This part of the data set records a search for the biaxial strain in the (100) plane that brings the density of InCuBr4 (C2/m) to 5.265 g/cm³, to within 0.020 g/cm³, using calculations with rev-vdW-DF2 in VASP. Because runs are possible only at -2.4, -1.2, 0, +1.2 and +2.4 %, any setting outside this list lies beyond what the data set can address.

The initial run is made at 0 % and gives 5.106 g/cm³. The value so far was too low, and since stretching a crystal usually lowers its density, the search moved to -1.2 %, which gave 5.185 g/cm³. A linear estimate from the last two runs places the target near -2.4 %, so the next run is made at the nearest available setting, -2.4 %. It yields 5.268 g/cm³. With this the search was complete, since the result is within the tolerance.